Screening of crystals of space group Cm that contain phosphorus for bulk modulus

The search seeks, among 14 crystals of space group Cm that contain phosphorus, one with a bulk modulus of 57.7 GPa to within 5.0 GPa, calculating each candidate in turn with PET-OMat-S in UPET. For each candidate, the volume per atom from earlier calculations is as follows.

```
candidate,volume per atom (Å³)
Al5GaSb3P3,25.35
Al5GaAs4P2,22.63
Y2Sc3InP6,20.64
AlGa4InAs5P,24.18
Al3InB2P6,18.20
In4SbP3,28.76
MnFeP2,11.60
Hf5P2CN2,14.45
Ga4BiSbAsP,26.93
Al3GaIn2P6,22.61
B2PN,8.99
NbWAs2P2,16.88
In5Sb2As2P,31.56
In4SbAsP2,29.64
```

The choice is guided by earlier results for crystals of space group Cm that contain phosphorus, in which the bulk modulus is mostly lower where the volume per atom is larger. For NbWAs2P2, the first candidate, the bulk modulus comes out as 140.8 GPa. To lower the result, In4SbP3, with a larger volume per atom of 28.76 Å³, is calculated next: 49.9 GPa. From the last two results, a linear estimate gives a volume per atom of about 27.74 Å³. The closest candidate left is Ga4BiSbAsP (26.93 Å³), which gives 49.0 GPa. The value for Ga4BiSbAsP runs against the expected trend, and volume per atom alone does not determine the outcome. To raise the result, Al5GaSb3P3, with a smaller volume per atom of 25.35 Å³, is calculated next: 58.1 GPa. At 58.1 GPa, Al5GaSb3P3 meets the target of 57.7 GPa in four runs.